Our question concerns CrMoN2 (P-3m1): what biaxial strain in the (10-10) plane brings its volume per atom to 9.32 Å³, give or take 0.01 Å³? To find out, we run MACE-MPA-0 calculations in MACE 0.3.16. Keep in mind that runs are available only at -0.5, 0, +0.5 and +1 %, so the answer has to be one of these values.

As a starting point we take 0 %, and the result is 9.26 Å³. Since the value is too low and stretching a crystal usually gives it more volume, there is no need to test settings on the other side. The next run, at +1 %, produces 9.37 Å³.

If we draw a straight line through the two most recent results, it meets the target near +0.55 %. We therefore run at +0.5 %, the closest setting we can use, and get 9.31 Å³. Since the value now falls within the tolerance, no further runs are needed, and the search finishes after three runs.